## A search among crystals that contain tin for a chosen elastic constant C11

Goal: an elastic constant C11 of 248.3 GPa, to within 7.0 GPa. The candidates are 9 crystals that contain tin. SevenNet-l3i5 calculations in SevenNet are run for one at a time. Earlier calculations give the mean nearest-neighbour distance of each candidate. The table lists them.

| candidate | mean nearest-neighbour distance (Å) |
|---|---|
| MgCuGeSnO6 (R3) | 1.98 |
| ZrSnO3 (R3m) | 2.10 |
| SnSiO4 (P-42_1m) | 1.85 |
| Ba2SnPbO6 (I4/m) | 2.25 |
| Ti2Ga2GeSn (P4mm) | 2.61 |
| Au8Sn (I4/mmm) | 2.97 |
| GeSn2C (P-4m2) | 2.37 |
| NiCu2AuSn4 (P3m1) | 2.61 |
| BaCuSnSe4 (I4mm) | 2.76 |

Among crystals that contain tin, a larger mean nearest-neighbour distance mostly goes with a lower elastic constant C11. Earlier results show this. We use it to pick the next candidate. First up: NiCu2AuSn4, with an elastic constant C11 of 102.6 GPa. That is too low. So a crystal with a smaller mean nearest-neighbour distance comes next: SnSiO4, whose mean nearest-neighbour distance is 1.85 Å. It gives 271.3 GPa. Next comes a linear estimate: a mean nearest-neighbour distance of about 1.95 Å. That points to MgCuGeSnO6, whose mean nearest-neighbour distance is 1.98 Å. It gives 253.0 GPa. That is close enough to 248.3 GPa. The search ends after three runs.